The strain normal to the plane of VWSi2Ge2 (P4/mmm) depends on the biaxial strain in the (001) plane. Target: 0.7 %, tolerance 0.1 %. Each run is an r2SCAN calculation in GPAW 26.7.0. The run grid is fixed at -2, -1, +1 and +2 %. Points between these settings cannot be run.

Run 1 at -2 % gives 1.0 %. Current result: too high. From physics, a crystal that is stretched in a plane usually gets thinner across it. So the search moves to -1 %. Result: 0.5 %. No available setting hits the target. 0.7 % lies between the results of the adjacent settings -2 % and -1 %, and both are outside the tolerance. The nearer one is -1 %, at 0.5 %. A linear estimate places the target at about -1.4 %.